The question was at which thickness of a hydrogen-capped film with (110) faces the band gap of SiC (zinc blende) would come to 1.97 eV, with a tolerance of 0.04 eV. Calculations with PBEsol+D3 in GPAW 26.7.0 were used to answer it. The calculations started from crystal structures that had been relaxed with PBEsol. Runs could be carried out only at 6.2, 9.2, 12.3 and 15.4 Å.

The search began with a run at 15.4 Å and a result of 1.59 eV.

The opening run sat at one end of the range of settings, and its result was too low. That left settings on one side only, and the run at 9.2 Å that followed gave 1.97 eV.

This was within the tolerance, and the search ended there.